The question is this. At which share of Si replaced by Al does the lattice parameter c of HfTi3Si4 (Pm) reach 6.6570 Å, within 0.0050 Å? We answer it with calculations using PBEsol in VASP. Not every setting can be computed. The runs are limited to 0, 6.25, 12.5 and 25 %.

The first run, at 6.25 %, gives 6.5786 Å.

This falls short of the target. A single run cannot tell us which way to move, so we add a run at 25 %. It gives 6.6585 Å. That is close enough to 6.6570 Å, and we can stop here.